**Target maximum zone-centre phonon frequency without LO shift among crystals that contain strontium**

The question here is which of the 14 crystals that contain strontium comes to a maximum zone-centre phonon frequency without LO shift of 330.26 cm⁻¹, to within 20.00 cm⁻¹. Calculations are done one candidate at a time, with r2SCAN in the unnamed plane-wave code.

Earlier calculations give the following values of mean nearest-neighbour distance for the candidates:

| candidate | mean nearest-neighbour distance (Å) |
|---|---|
| SrAgGe3 (I4mm) | 2.7717 |
| SrBi2O6 (P-31m) | 2.1626 |
| SrReTeO6 (P312) | 2.0253 |
| SrGe4 (I4/mmm) | 2.7894 |
| SrCl2 (Pnnm) | 2.8972 |
| SrTi2SnO6 (Amm2) | 1.9693 |
| SrMnSeO6 (P312) | 1.8906 |
| Sr3Bi2O8 (R-3m) | 2.0859 |
| Sr2Cu2SeSF2 (P4mm) | 2.4442 |
| Sr6ZrO8 (Fm-3m) | 2.3516 |
| Sr2LaNbO6 (Fm-3m) | 2.2275 |
| Ba3SrTe4 (Pm-3m) | 3.4924 |
| SrF2 (fluorite) | 2.5073 |
| SrW2O6 (C2/m) | 1.9664 |

Earlier work on crystals that contain strontium suggests that their mean nearest-neighbour distances and maximum zone-centre phonon frequencies without LO shift mostly move in opposite directions, a larger mean nearest-neighbour distance going with a lower maximum zone-centre phonon frequency without LO shift. That guided the selection here.

A first calculation for Sr2LaNbO6 returns 843.51 cm⁻¹.

To bring the value down, a candidate with a larger mean nearest-neighbour distance is needed. SrCl2, whose mean nearest-neighbour distance is 2.8972 Å, gives 230.26 cm⁻¹.

On a linear estimate the target corresponds to a mean nearest-neighbour distance of about 2.7880 Å. Among those left, SrGe4 lies closest with 2.7894 Å. Its result is 193.49 cm⁻¹.

SrGe4 did not follow the expected tendency and moved away from the target, so mean nearest-neighbour distance is only a partial guide. Further candidates follow. To bring the value up, a candidate with a smaller mean nearest-neighbour distance is needed. Sr2Cu2SeSF2, whose mean nearest-neighbour distance is 2.4442 Å, gives 316.80 cm⁻¹.

The result lies within the tolerance, which makes this the crystal being looked for.